Among 11 crystals of space group Amm2, I looked for one with a band gap of 4.926 eV, within 0.200 eV. I calculated the band gap with HSE06 in VASP, one candidate at a time. The structures used here had already been relaxed with r2SCAN.

The mean atomic mass of each candidate was already known. I list it below.

| candidate | mean atomic mass (u) |
|---|---|
| Al3GaSb4 | 80 |
| Sc4ZrHfO10 | 38 |
| ZrHfNb2O8 | 49 |
| BaCaTi2O6 | 37 |
| PtWMo2 | 143 |
| Zr2HfTiO8 | 45 |
| AlAgSe2 | 73 |
| Al2Ga2SbAs3 | 67 |
| Al2In2BiP3 | 73 |
| Al2Ga2SbN3 | 45 |
| KScZr2O6 | 36 |

Earlier results show that, among crystals of space group Amm2, a higher mean atomic mass mostly goes with a smaller band gap. This guided which candidate I tried next. For the first candidate, AlAgSe2, I obtained 0.000 eV. Too low. I picked KScZr2O6 next, with a lower mean atomic mass of 36 u, and obtained 5.059 eV. The value is close enough to 4.926 eV, so this crystal is the one I wanted, found after two runs.